Which of 12 crystals that contain titanium has a maximum zone-centre phonon frequency without LO shift of 917.90 cm⁻¹, within 20.00 cm⁻¹? We calculate the maximum zone-centre phonon frequency without LO shift with r2SCAN in VASP, one candidate at a time.

The table below lists the volume per atom for every candidate, taken from earlier calculations.

```
candidate          volume per atom (Å³)
TiCo2Hg (Heusler)                13.617
ThTiB4 (Cmmm)                    11.440
TiNbRu2 (Heusler)                15.127
SrTiGaIr (F-43m)                 18.058
TiSn (P6_3/mmc)                  26.954
Ti2CN (P-3m1)                     9.909
TiN (zinc blende)                12.040
TiSi3O8 (Cmmm)                    8.442
Ti2N (I4_1/amd)                  12.628
BaTiO3 (Amm2)                    13.144
TiSi (rock salt)                 16.468
Ca2TiSnO6 (Pmm2)                 12.516
```

The choice of the next candidate follows a trend seen in earlier results for crystals that contain titanium: a larger volume per atom mostly comes with a lower maximum zone-centre phonon frequency without LO shift.

A first calculation, for BaTiO3, returns 529.95 cm⁻¹.

Too low a value calls for a smaller volume per atom. With 8.442 Å³, TiSi3O8 fits, and its calculation yields 924.39 cm⁻¹.

This is the crystal the search looks for, and the search ends after two runs.